The aim was to find the biaxial strain in the (0001) plane at which the mean nearest-neighbour distance of TaNbC2 (P-6) came to 2.177 Å, within 0.001 Å. The runs used r2SCAN in VASP 6.6.1. Only a fixed set of settings was available for the simulations: 0, +0.8, +1.6 and +2.4 %.

The first run, at 0 %, gave 2.168 Å.

The value so far was too low. Since stretching a crystal usually moves its atoms apart, the next run used +1.6 %, which gave 2.177 Å.

The run at +1.6 % gave 2.177 Å, close enough to 2.177 Å, and the search ended after two runs.